To identify a crystal with a formation energy of -1.9170 eV/atom (tolerance 0.1000 eV/atom) among 10 crystals of space group Pmmm, candidates were calculated sequentially with r2SCAN in VASP. Values of mean nearest-neighbour distance for each candidate, from earlier calculations, are listed below.

<table>
<tr><th>candidate</th><th>mean nearest-neighbour distance (Å)</th></tr>
<tr><td>Mg2Cd2TeS3</td><td>2.70</td></tr>
<tr><td>Mg3PtTe2Se2</td><td>2.76</td></tr>
<tr><td>K3NaH4</td><td>2.66</td></tr>
<tr><td>HfNb3O8</td><td>2.03</td></tr>
<tr><td>SrCaAsCl</td><td>2.92</td></tr>
<tr><td>CdHg2SnTe4</td><td>3.06</td></tr>
<tr><td>Zr2SiGeO8</td><td>1.92</td></tr>
<tr><td>Ba2LaAu3O7</td><td>2.23</td></tr>
<tr><td>ZrTaSi2</td><td>2.66</td></tr>
<tr><td>W3GeO8</td><td>1.94</td></tr>
</table>

Among crystals of space group Pmmm, a larger mean nearest-neighbour distance has mostly been found together with a higher formation energy in earlier results. This trend is used to select candidates.

The first candidate is K3NaH4. Its formation energy comes out as -0.2612 eV/atom. Above target. Next is W3GeO8, with a smaller mean nearest-neighbour distance (1.94 Å). Result: -1.8955 eV/atom. The result matches the target, which identifies this crystal as the one sought and ends the search.